**A crystal with a target minimum direct gap among crystals of two elements**

To find which of 14 crystals of two elements reaches a minimum direct gap of 0.446 eV (within 0.100 eV), I ran r2SCAN in GPAW on one candidate after another. Before these calculations, the geometries had already been relaxed with rev-vdW-DF2.

The table below gives the known mean atomic mass of each candidate.

| candidate | structure | mean atomic mass (u) |
|---|---|---|
| SnO | P4/nmm | 67 |
| GeTe | R3m | 100 |
| WS2 | R3m | 83 |
| BN | P6_3/mmc | 12 |
| GaTe | P6_3/mmc | 99 |
| GeSe | wurtzite | 76 |
| BN | zinc blende | 12 |
| GeTe | wurtzite | 100 |
| NiO2 | P-3m1 | 30 |
| SnTe | P6_3/mmc | 123 |
| SnO | Pmn2_1 | 67 |
| PbTe | rock salt | 167 |
| GeSe | R3m | 76 |
| GaP | P6_3/mmc | 50 |

I chose the next candidate using a trend from earlier results: for crystals of two elements, a higher mean atomic mass mostly means a smaller minimum direct gap.

1. For GeTe (R3m), my first candidate, the minimum direct gap is 0.744 eV.
2. This is too high, so a crystal with a higher mean atomic mass is next: SnTe, with 123 u. It gives 0.500 eV.

This is the one, and the search ends here.